# Finding the biaxial strain in the (010) plane at which Hf2Ti5NbSi8 (Pmm2) reaches a target density

The question is at which biaxial strain in the (010) plane the density of Hf2Ti5NbSi8 (Pmm2) reaches 6.35 g/cm³, within 0.01 g/cm³. This can be answered with calculations using PBEsol in the unnamed code. Of all the settings one might want, only -2.4, -1.2, 0, +1.2 and +2.4 % can actually be computed.

A first run at 0 % comes out at 6.22 g/cm³. So far the result is too low, and because stretching a crystal usually lowers its density, the search moves to −2.4 %. That run gives 6.35 g/cm³. This result is close enough to 6.35 g/cm³, and the search ends after two runs.